Which of the crystals that contain niobium has the wanted elastic constant C13

The search covers 14 crystals that contain niobium for an elastic constant C13 of 114 GPa, within 6 GPa. Each candidate is run separately with PBEsol in SIESTA. The table lists the formation energy of each candidate, as known from earlier calculations.

| candidate | structure | formation energy (eV/atom) |
|---|---|---|
| NbVC2 | P4/mmm | −0.54 |
| TiNb2MoN4 | P3m1 | −1.46 |
| Nb2SiN | P4/mmm | −0.36 |
| NbAlO4 | I-4m2 | −2.84 |
| ZrNbCN | P4/mmm | −1.37 |
| Zr2NbO6 | P-3m1 | −3.30 |
| KNaNb2O6 | R3m | −2.74 |
| NbN | WC type | −1.56 |
| NbP | WC type | −1.10 |
| Li3NbO4 | I-42m | −2.49 |
| NbAu3Te3Se | R3m | −0.10 |
| NbCu3Te3Se | R3m | −0.19 |
| HfNbO4 | I-4m2 | −3.14 |
| HfNbN2 | P-6m2 | −1.83 |

Since a higher formation energy has mostly meant a lower elastic constant C13 for crystals that contain niobium in earlier results, the next candidate is picked by its formation energy.

The first candidate, NbCu3Te3Se, gives 18 GPa. Since the result falls short of the target, the next candidate is chosen with a lower formation energy. This is HfNbN2, with a formation energy of −1.83 eV/atom, and its calculation yields 161 GPa. The linear estimate from the last two results is a formation energy of about −1.29 eV/atom. The closest remaining candidate is ZrNbCN, at −1.37 eV/atom: 118 GPa. With this result the search has found its crystal, after three runs.